**Setting the volume per atom of Si3Ge5 (Cm) through the biaxial strain in the (001) plane**

The volume per atom of Si3Ge5 (Cm) is to be brought to 22.47 Å³, within 0.06 Å³. The required biaxial strain in the (001) plane is found by runs with r2SCAN, done in VASP. The runs are limited to 0, +1, +2 and +3 %.

The search is started at 0 %. The result is 21.65 Å³. +2 % is chosen next. The reason is that the current value is too low and stretching a crystal usually gives it more volume. The run at +2 % gives 22.29 Å³.

The last two runs are joined by a straight line. It meets the target at about +2.6 %. At +3 %, the nearest setting, 22.61 Å³ is found. Between +2 % and +3 %, no further settings are available. The target of 22.47 Å³ falls between their results, but neither is within the tolerance. The closer value, 22.61 Å³, is given by +3 %. By a straight line between the two results, the target would be reached at about +2.6 %.

For reference, the runs are tabulated below in the sequence in which they were performed.

| strain (%) | volume per atom (Å³) |
|---|---|
| 0 | 21.65 |
| 2 | 22.29 |
| 3 | 22.61 |